The lattice parameter c of Zn2PH (P-6m2) is to be brought to 4.56 Å, within 0.01 Å, by adjusting the pressure. Each run is a PET-MAD-S 1.6 calculation in UPET 0.3.1. Calculations are available at the following settings only: 0, 2, 4 and 6 GPa.

A first run at 0 GPa gives 4.64 Å. The value so far is too high. Since pressure usually shortens the lattice parameters, the next setting is 2 GPa, which gives 4.61 Å.

Drawing a straight line through the two latest results gives roughly 5.3 GPa. The run is made at 6 GPa, the nearest available, and returns 4.55 Å. That result lies within the tolerance, and the search is complete.

All runs are summarised in the table below, in chronological order.

\begin{tabular}{lr}
\hline
pressure (GPa) & c (Å) \\
\hline
0 & 4.64 \\
2 & 4.61 \\
6 & 4.55 \\
\hline
\end{tabular}